## Finding the strain along [1-100] under uniaxial stress at which B6O (R-3m) reaches a chosen maximum zone-centre phonon frequency without LO shift

The question is at which strain along [1-100] under uniaxial stress the maximum zone-centre phonon frequency without LO shift of B6O (R-3m) reaches 1155.1 cm⁻¹, to within 1.0 cm⁻¹. We answer it by calculation with PBEsol in VASP. It is worth stating the constraint explicitly: the only settings available for runs are -1.6, -0.8, 0, +0.8 and +1.6 %.

The first calculation is done at 0 %. It gives 1149.4 cm⁻¹. We are too low, but one run does not show which direction raises the value. A second run at +0.8 % gives 1144.0 cm⁻¹. A straight line through the last two runs reaches the target at about -0.84 %. The nearest available setting is -0.8 %, and it gives 1155.1 cm⁻¹. With this the target of 1155.1 cm⁻¹ is reached within the tolerance, and the search ends after three runs.